## Searching tellurium-doped crystals that contain oxygen for a wanted gap between filled and empty levels

I am searching 10 tellurium-doped crystals that contain oxygen for a gap between filled and empty levels of 1.0 eV, within 0.1 eV, calculating one candidate at a time with HSE06 in the unnamed code. The distance to the site's neighbours for every candidate is known from previous runs. Here they are:

<table>
<tr><th>candidate</th><th>crystal structure</th><th>defect</th><th>mean distance to neighbours (Å)</th></tr>
<tr><td>HfO2</td><td>P4_2/nmc</td><td>Te-doped, cell of 48 atoms</td><td>2.15</td></tr>
<tr><td>Cd5S4O</td><td>I-4m2</td><td>Te-doped, cell of 30 atoms</td><td>2.76</td></tr>
<tr><td>SnO2</td><td>Pa-3</td><td>Te-doped, cell of 24 atoms</td><td>2.16</td></tr>
<tr><td>MgO</td><td>rock salt</td><td>Te-doped, cell of 54 atoms</td><td>2.35</td></tr>
<tr><td>PbTiO3</td><td>P4mm</td><td>Te-doped, cell of 40 atoms</td><td>2.06</td></tr>
<tr><td>GeO2</td><td>Pbcn</td><td>Te-doped, cell of 24 atoms</td><td>2.10</td></tr>
<tr><td>MgO2</td><td>Pa-3</td><td>Te-doped, cell of 48 atoms</td><td>2.40</td></tr>
<tr><td>SiO2</td><td>I-42d</td><td>Te-doped, cell of 24 atoms</td><td>1.95</td></tr>
<tr><td>Bi2SeO2</td><td>I4/mmm</td><td>Te-doped, cell of 25 atoms</td><td>3.58</td></tr>
<tr><td>ZnO</td><td>wurtzite</td><td>Te-doped, cell of 36 atoms</td><td>2.32</td></tr>
</table>

Earlier results for tellurium-doped crystals that contain oxygen show that those with a larger distance to the site's neighbours mostly have a smaller gap between filled and empty levels. I use this to choose the next candidate.

First run: Te-doped MgO2, with a gap between filled and empty levels of 1.5 eV. Above target. Next candidate: Te-doped Cd5S4O, distance to the site's neighbours 2.76 Å, which is larger. It gives 1.5 eV. That is too high, so next is a crystal with a larger distance to the site's neighbours: Te-doped Bi2SeO2, at 3.58 Å. It gives 1.0 eV. This is within tolerance, so the search ends here after three runs.